The lattice parameter c of TaMo (Cmmm) depends on the share of Mo replaced by Mn. Runs with PET-MAD-S 1.6 in UPET are used to find where it comes to 4.47 Å, within 0.01 Å. Runs can only be done at 0, 6.25, 12.5 and 25 %. Nothing in between is available.

The first run, at 25 %, gives 4.42 Å. Run 1 was at an end of the available range. The value was too low. The search continues on the one remaining side. Setting 6.25 % gives 4.49 Å. The linear estimate from the last two runs puts the target near 11.6 %. We run at 12.5 %, the closest setting, and obtain 4.47 Å. The target of 4.47 Å is met within the tolerance, and the search finishes after three runs.